Screening point defects in crystals that contain sulfur for a target change in volume per atom

This search covers 14 point defects in crystals that contain sulfur, and the aim is a change in volume per atom of 1.08 % within 0.10 %. Candidates are calculated one by one with r2SCAN+D3(BJ) in VASP. For each candidate, the distance to the site's neighbours is already known from earlier calculations:

| candidate | crystal structure | defect | mean distance to neighbours (Å) |
|---|---|---|---|
| TiSnSe2S2 | P3m1 | As-doped, cell of 24 atoms | 2.67 |
| Hf2Se3S | P-3m1 | Bi-doped, cell of 36 atoms | 3.01 |
| W4TeSe6S | P3m1 | I-doped, cell of 48 atoms | 2.76 |
| Sn4Se5S3 | Cm | In-doped, cell of 24 atoms | 2.69 |
| TaWSe2S2 | P-6m2 | P-doped, cell of 24 atoms | 2.39 |
| PtSn2S6 | C2/m | P-doped, cell of 27 atoms | 2.49 |
| HgS | P3_221 | Te-doped, cell of 24 atoms | 2.64 |
| WMoSeS3 | P3m1 | Fe-doped, cell of 24 atoms | 2.35 |
| Hf4Te3Se3S2 | P3m1 | Zr-doped, cell of 36 atoms | 2.78 |
| HfSeS | P-3m1 | 12.5% P | 2.56 |
| Ga3In5Se5S3 | Cm | 20% Cd | 2.57 |
| TaSn2Se4S2 | P3m1 | Cl-doped, cell of 36 atoms | 2.80 |
| NbReW2S8 | Pmm2 | Mo-doped, cell of 24 atoms | 2.41 |
| W3MoS8 | P-6m2 | P-doped, cell of 36 atoms | 2.40 |

For point defects in crystals that contain sulfur, earlier results point to a link: a larger distance to the site's neighbours usually comes with a larger change in volume per atom. The search uses this as a guide. A first calculation, for I-doped W4TeSe6S, yields a change in volume per atom of -0.27 %. This is too low, so a crystal with a larger distance to the site's neighbours is next: Bi-doped Hf2Se3S, with 3.01 Å. It gives 1.67 %. Too high. Next comes Cl-doped TaSn2Se4S2, whose distance to the site's neighbours is smaller, at 2.80 Å, and its result is 1.25 %. Since the result is above the target, the next candidate has a smaller distance to the site's neighbours. The choice is Zr-doped Hf4Te3Se3S2 (2.78 Å), which gives 0.12 %. Here the screening comes to an end with no hit. The rule behind the search, together with the results so far, calls for a distance to the site's neighbours between 2.78 Å and 2.80 Å, and the list of untried candidates holds none in that range. With 1.25 %, the value for Cl-doped TaSn2Se4S2 was the closest.